The target was a mean nearest-neighbour distance of 1.921 Å, within 0.002 Å, for ScAl2GaN4 (Cm), to be reached by choosing the pressure. The calculations were done with SevenNet-l3i5 in SevenNet 0.13.0. Runs were possible only at 0, 2.5, 5, 7.5 and 10 GPa.

At 0 GPa, the first result was 1.928 Å. The last value was too high. The next setting, 5 GPa, was taken from the side indicated by the fact that pressure usually brings the atoms closer together, and the run gave 1.912 Å. A straight line through the last two runs reached the target at about 2.2 GPa. The nearest available setting was 2.5 GPa, which gave 1.920 Å. That value was close enough to 1.921 Å, and the search stopped there, having taken three runs.

Every run mentioned above appears in the table below, in the order it was made.

```json
[
  {"pressure (GPa)": 0, "mean nearest-neighbour distance (Å)": 1.928},
  {"pressure (GPa)": 5, "mean nearest-neighbour distance (Å)": 1.912},
  {"pressure (GPa)": 2.5, "mean nearest-neighbour distance (Å)": 1.920}
]
```